## Selection by ionisation energy from films that contain indium

The search covers 9 films that contain indium. Ionisation energy is calculated successively with PBE+D3 in VASP until a value within 0.02 eV of 4.51 eV is found. Crystal structures were relaxed with PBE before these calculations.

Earlier calculations give the following band gap for each candidate.

| candidate | crystal structure | film | band gap (eV) |
|---|---|---|---|
| Al5Ga5In5Sb6As9(010) | – | 10 Å, Sb at the surface | 0.274 |
| AlGaIn3As3N2(010) | Cm | 7.8 Å | 0.718 |
| InAlN2(11-20) | P3m1 | 5.0 Å | 0.671 |
| LiInSe2(010) | Pna2_1 | 4.3 Å | 2.212 |
| Al5Ga5In5As9P6(010) | – | 10 Å, P at the surface | 0.827 |
| AlGaInAs3(010) | – | 10 Å, As at the surface | 0.802 |
| Al3InSb2P2(010) | Cm | 10.6 Å | 0.850 |
| CuInS2(110) | I-42d | 7.9 Å | 0.678 |
| InSb(110) | zinc blende | 14.1 Å | 0.406 |

The choice of the next candidate follows a trend seen in earlier results for films that contain indium: a larger band gap mostly comes with a higher ionisation energy. Al5Ga5In5As9P6(010) is calculated first. Result: 5.10 eV. The value is too high. Al5Ga5In5Sb6As9(010), whose band gap is smaller at 0.274 eV, is calculated next and gives 4.35 eV. A straight line through the last two results puts the target at a band gap of about 0.392 eV. Of the candidates left, InSb(110) comes nearest, at 0.406 eV, and it gives 4.52 eV. Search complete: this crystal meets 4.51 eV.